The search described here concerns the biaxial strain in the (001) plane at which the density of CaTaFe4 (F-43m) attains 8.882 g/cm³, allowing a deviation of 0.010 g/cm³. It relies on calculations with PBEsol, run in VASP. Results can be obtained at 0, +1, +2 and +3 %, and at no other settings.

The search begins at 0 %, where the result is 9.039 g/cm³.

It is known that stretching a crystal usually lowers its density. As the value at this stage is too high, the search proceeds to +2 %, which gives 8.885 g/cm³. The target is thereby reached within the tolerance, and the search closes after two runs.